Calculations with PBEsol in VASP 6.6.1 determine at which pressure the lattice parameter c of InAlN2 (P3m1) reaches 5.436 Å, to within 0.003 Å. The accessible settings are limited to 0, 1.5, 3, 4.5 and 6 GPa.

The first run, at 0 GPa, gives 5.448 Å. The current value is too high, and pressure usually shortens the lattice parameters. This points to 1.5 GPa as the next setting. It gives 5.435 Å. That result meets the target of 5.436 Å within the tolerance. The search stops after two runs. Exactly 5.436 Å would follow at about 1.38 GPa, by interpolation between the runs.